This search uses PBEsol in the unnamed code to find the share of F replaced by Cl at which Cs2PtF6 (Fm-3m) reaches a mean nearest-neighbour distance of 2.504 Å within 0.020 Å. Runs were not possible at arbitrary settings. We could use 0, 16.7, 50, 83.3 and 100 % and no others.

Our first calculation is at 50 %. The result is 2.390 Å. The result lies below the target, but from a single run the right direction is unknown. A run at 100 % gives 2.611 Å. A linear estimate from the last two runs puts the target at roughly 76 %. The nearest setting available is 83.3 %, and the run there yields 2.514 Å. That is close enough to the target of 2.504 Å, and no further runs were needed. In total the search took three runs.